For AlGaNi6 (P4/mmm), we look for the biaxial strain in the (001) plane at which the volume per atom equals 10.816 Å³ within a tolerance of 0.020 Å³. The answer is found by running PBEsol calculations in VASP at several settings. Runs can be carried out at -3, -1.5, 0, +1.5 and +3 % and at no other settings.

A first calculation at 0 % returns 10.940 Å³. The result up to here was too high. Given that stretching a crystal usually gives it more volume, the appropriate next setting was −3 %, and it gave 10.678 Å³.

A straight line through the last two runs reaches the target at about −1.4 %. The nearest available setting is −1.5 %, and the run there gives 10.816 Å³. This meets the target of 10.816 Å³ within the tolerance, and the search stopped after three runs in total.